The question is which of 10 films with (010) faces reaches an electron affinity of 2.6 eV, within 0.1 eV. We answer it by calculating one candidate after the other with PBE0@PBE in GPAW 26.7.0. The atomic positions and cell shapes come from an earlier relaxation with PBEsol. The band gap of each candidate is known from earlier calculations and is listed below.

| candidate | crystal structure | film | band gap (eV) |
|---|---|---|---|
| ZrHfO4(010) | Pc | 15.1 Å | 6.06 |
| Al4AsP3(010) | Cm | 7.8 Å | 2.67 |
| ZnCdSe2(010) | Cm | 8.3 Å | 3.34 |
| Al3GaP4(010) | Cm | 5.8 Å | 2.60 |
| MgZnO2(010) | Cm | 6.5 Å | 4.64 |
| BiSbTe2S(010) | Pm | 14.7 Å | 1.51 |
| GaIn2As2P(010) | Cm | 8.3 Å | 2.46 |
| HfSiO4(010) | Cmmm | 6.5 Å | 4.67 |
| Na2CdSnSe4(010) | C2/m | 9.9 Å | 1.95 |
| Sr2ZnWO6(010) | P2_1/c | 8.4 Å | 4.89 |

Earlier results for films with (010) faces show that those with a larger band gap mostly have a smaller electron affinity. We use this to guide the choice.

Starting with Al3GaP4(010), we obtain 4.0 eV. Too high, then, and so the next candidate should have a larger band gap. We take ZrHfO4(010) (6.06 eV) and find 2.6 eV. That is close enough to the target of 2.6 eV, so this crystal is our answer.